Here the search is over 11 crystals of three elements for a maximum instantaneous d-shell moment of 1.64 μB, allowing 0.02 μB. The calculations are done one at a time with PBEsol+DMFT in w2dynamics. All structures used here come from an earlier relaxation with r2SCAN. The calculations assume a paramagnet at 600 K.

Earlier calculations give the maximum lasting d-shell moment for every candidate, listed below.

```
candidate  structure  max. lasting moment of a d shell (μB)
LaNbS4        I4_1/a                                  0.000
TaVGe         I4/mmm                                  0.914
SrNiO2          Cmcm                                  1.883
Co2Ni5Pt      I4/mmm                                  1.429
MgVN2       P6_3/mmc                                  0.440
W3MoN4         P-6m2                                  0.131
VGaO3            R3c                                  1.954
Ti2SiGe       Pmc2_1                                  0.047
MnAl2Re3        Amm2                                  0.390
V2Zn5Pt         C222                                  2.309
InAu4Pd7       P-43m                                  0.041
```

To choose the next candidate, it helps that for crystals of three elements a larger maximum lasting d-shell moment has mostly gone with a larger maximum instantaneous d-shell moment in earlier results.

For the first calculation I took Co2Ni5Pt. The result is 1.81 μB. The value is above the target. A crystal with a smaller maximum lasting d-shell moment is needed, so I took TaVGe (maximum lasting d-shell moment of 0.914 μB), and it gives 2.12 μB. For TaVGe the result moved away from the target, which shows that the maximum lasting d-shell moment alone is not a reliable guide. Since the result is too high, I moved to a crystal with a smaller maximum lasting d-shell moment, namely W3MoN4 (0.131 μB), which gives 1.71 μB. Since the result is too high, I moved to a crystal with a smaller maximum lasting d-shell moment, namely LaNbS4 (0.000 μB), which gives 1.64 μB. So this is the one, and the search ends after four runs.